Among 13 crystals that contain barium, we looked for a crystal whose volume per atom came to 17.7 Å³, to within 0.9 Å³, running PBE+D3(BJ) in CP2K 2026.2 for one candidate at a time. What we knew going in was the mean atomic mass of each candidate, shown below.

```
candidate,mean atomic mass (u)
BaSnO3 (cubic perovskite),61
Ba3Ge2 (P4_32_12),111
BaPb3 (Cu3Au type),190
BaSrCl2F2 (Imma),56
BaCaMgTeO6 (F-43m),43
Ba2SO (R-3m),81
Ba3Si2 (P4_32_12),94
BaSr2Sn3O9 (P-3m1),54
BaICl (P4/nmm),100
BaGeAs2 (P3m1),90
Ba3B (P6_3/mcm),106
BaSrIClF2 (Pm),71
BaSrPb6 (Fm-3m),184
```

Earlier results for crystals that contain barium showed that those with a higher mean atomic mass mostly had a larger volume per atom. We used that to guide the choice.

The first candidate was BaGeAs2, and its volume per atom came out as 33.5 Å³. The value was too high. Next came BaCaMgTeO6, a crystal with a lower mean atomic mass (43 u), and it gave 13.1 Å³. A straight line through the last two results put the target at a mean atomic mass of about 54 u. Of the crystals left, BaSr2Sn3O9 came nearest, with 54 u, and it gave 14.2 Å³. The value was too low. Next came BaSrIClF2, a crystal with a higher mean atomic mass (71 u), and it gave 25.3 Å³. From the last two results, a straight line gave about 59 u as the mean atomic mass to aim for. Among the remaining crystals BaSnO3 was closest, at 61 u, and it gave 14.7 Å³. So this is where the search ended. From the results so far and the rule we followed, the crystal we wanted should have had a mean atomic mass between 61 u and 71 u, but none of the untried candidates fell in that range. The closest we got was BaSnO3, at 14.7 Å³, and that was after five runs.